To pin down the biaxial strain in the (0001) plane at which HoB2 (P6/mmm) had a volume per atom of 12.221 Å³, within 0.040 Å³, a series of r2SCAN runs was made in the unnamed plane-wave code. Only a fixed set of settings was available for the simulations: -2, -1, 0, +1 and +2 %.

The first run, at 0 %, gave 11.842 Å³. The value so far was too low. Since stretching a crystal usually gives it more volume, the next run used +1 %, which gave 12.032 Å³.

Drawing a straight line through the two latest results suggested about +2.0 %. The nearest setting, +2 %, gave 12.226 Å³. With that, the target of 12.221 Å³ was met, and the search stopped.